# Finding the right biaxial strain in the (001) plane for a chosen density in MgZn2HgSe4 (Pmm2)

The goal is a density of 5.313 g/cm³ for MgZn2HgSe4 (Pmm2), give or take 0.004 g/cm³. The question is what biaxial strain in the (001) plane gets there. We use PBE calculations in VASP to find out. Runs were possible at a fixed set of settings only. These were -1, -0.5, 0, +0.5 and +1 %.

The first run is at −0.5 %. It gives 5.368 g/cm³. The current value is too high. Here the physics helps, since stretching a crystal usually lowers its density. The next setting is therefore +0.5 %. It gives 5.326 g/cm³. Fitting a straight line to the last two runs gives about +0.81 %. So the next run is at +1 %. It gives 5.306 g/cm³. The search ends without a match. The target of 5.313 g/cm³ lies between the results for +0.5 % and +1 %, two neighbouring settings. Neither result is within the tolerance. The closest is +1 %, with 5.306 g/cm³. A straight line between the two results reaches the target at about +0.83 %.